**Control of the minimum direct gap of Ge (P6_3/mmc) by way of the thickness of a hydrogen-capped film with (11-20) faces**

The aim is to find the thickness of a hydrogen-capped film with (11-20) faces at which Ge (P6_3/mmc) has a minimum direct gap of 3.0 eV, to within 0.1 eV. Each run uses PBE in GPAW. Only the settings 4.1, 8.1, 12.2 and 16.2 Å can be computed.

At 8.1 Å, the starting point, the result is 1.5 eV. The result lies below the target. To learn which way to move, a second run is made at 12.2 Å. It gives 0.9 eV. The last step went the wrong way. The next run is therefore at 4.1 Å, on the other side, and gives 3.0 eV. This meets the tolerance. The search is complete.